Finding a crystal with a chosen defect formation energy among point defects in crystals that contain lead

Which of 15 point defects in crystals that contain lead has a defect formation energy of 2.73 eV, within 0.20 eV? We calculate the defect formation energy for one candidate at a time, using PBEsol in the unnamed plane-wave code.

We start from values found in earlier calculations. The following table gives the outward shift of the neighbours for each candidate.

| candidate | crystal structure | defect | mean outward shift of neighbours (Å) |
|---|---|---|---|
| PbTiO3 | P4mm | Pb-on-Ti antisite, +2% biaxial strain in the (001) plane, cell of 40 atoms | 0.13 |
| SnPb4Se5 | R-3m | Sn-on-Pb antisite (site 1 of 2), cell of 30 atoms | −0.05 |
| SnPb5Te4S2 | Pm | S-on-Te antisite (site 1 of 4), cell of 24 atoms | −0.14 |
| CdPbAs2 | I-42d | As vacancy, cell of 31 atoms | 0.03 |
| Sn3PbTe4 | Cmmm | Te-on-Sn antisite (site 1 of 2), cell of 32 atoms | 0.03 |
| SnPb6Se6S | R3m | Pb vacancy (site 3 of 6), cell of 41 atoms | 0.05 |
| Pb4TeSe3 | Cmmm | Se-on-Pb antisite (next to 4 Se and 2 Te), cell of 32 atoms | −0.01 |
| SnPbSe2 | R-3m | Pb-on-Sn antisite, cell of 28 atoms | 0.05 |
| Ge3SnPb2 | I-4m2 | Pb vacancy, cell of 29 atoms | −0.83 |
| CaRuPb2O6 | R-3 | Ca-on-Pb antisite, cell of 30 atoms | −0.04 |
| PbSb2S3O3 | Cm | O vacancy (site 1 of 2), cell of 26 atoms | 0.06 |
| Ti4HgPbC2 | P-6m2 | Hg-on-Pb antisite, cell of 32 atoms | −0.01 |
| ZrTiPb2O6 | Cm | O vacancy (next to 2 Zr), cell of 29 atoms | 0.10 |
| Mg2SnPbSe4 | Pmm2 | Se vacancy (site 2 of 4), cell of 31 atoms | −0.07 |
| SiPbTeC | – | Pb vacancy, sheet, cell of 35 atoms | 0.32 |

Earlier results for point defects in crystals that contain lead show that those with a larger outward shift of the neighbours mostly have a higher defect formation energy. We use this to guide the choice.

We start the search with the Pb vacancy in SiPbTeC and obtain 3.27 eV. We are above the target, so the next crystal should have a smaller outward shift of the neighbours. The Pb-on-Ti antisite in PbTiO3 fits, with 0.13 Å, and gives 7.52 eV. The rule of thumb fails for the Pb-on-Ti antisite in PbTiO3. Its result lies further from the target, so the outward shift of the neighbours does not tell the whole story. We go on. We are above the target, so the next crystal should have a smaller outward shift of the neighbours. The S-on-Te antisite in SnPb5Te4S2 fits, with −0.14 Å, and gives −0.22 eV. From the last two points, a straight line gives an outward shift of the neighbours of about −0.04 Å for the target. We pick the Ca-on-Pb antisite in CaRuPb2O6, whose outward shift of the neighbours of −0.04 Å is nearest, and obtain −3.77 eV. This is a setback. The Ca-on-Pb antisite in CaRuPb2O6 lands further from the target, contrary to the rule of thumb, which shows that the outward shift of the neighbours is not the only factor. We keep searching. We are below the target, so the next crystal should have a larger outward shift of the neighbours. The O vacancy in ZrTiPb2O6 fits, with 0.10 Å, and gives 5.15 eV. Following the straight line through the last two results leads to an outward shift of the neighbours near 0.06 Å. The best match left is the O vacancy in PbSb2S3O3, at 0.06 Å. Its value is 2.71 eV. We are now within the tolerance, so this is the crystal the search was meant to find.